## Finding the biaxial strain in the (0001) plane that gives TiSiC2 (R3m) a chosen maximum zone-centre phonon frequency without LO shift

The task is to find the biaxial strain in the (0001) plane that brings the maximum zone-centre phonon frequency without LO shift of TiSiC2 (R3m) to 778.57 cm⁻¹, within 2.00 cm⁻¹. Each run is a PET-MAD-S 1.6+D3(BJ) calculation in UPET. Runs are available only at -1, 0, +1 and +2 %.

The first run, at +1 %, gives 789.05 cm⁻¹. We are above the target. To learn the direction, a second run is needed. At -1 % it gives 808.73 cm⁻¹. By a linear estimate, the target lies at about +2.1 %. The nearest setting available is +2 %, which yields 778.69 cm⁻¹. The result is close enough to 778.57 cm⁻¹. The search is complete after three runs.